### Tuning of TiN (rock salt) toward a target volume per atom by means of the strain along [001] under uniaxial stress

Calculations with GFN1-xTB, performed in tblite, are used to find the strain along [001] under uniaxial stress that brings the volume per atom of TiN (rock salt) to 9.23 Å³ within 0.01 Å³. The set of settings for which runs are possible is limited to -0.8, 0, +0.8 and +1.6 %.

Starting at 0 %, the calculation yields 9.18 Å³.

It is known that stretching a crystal usually gives it more volume. With the value so far too low, +0.8 % was therefore calculated next, giving 9.20 Å³.

Assuming a linear dependence between the last two points, the target would be reached at about +2.00 %. At +1.6 %, the nearest setting available, 9.23 Å³ is obtained.

The result therefore agrees with the target of 9.23 Å³ within the tolerance, so no further runs were made. In total, three runs were required.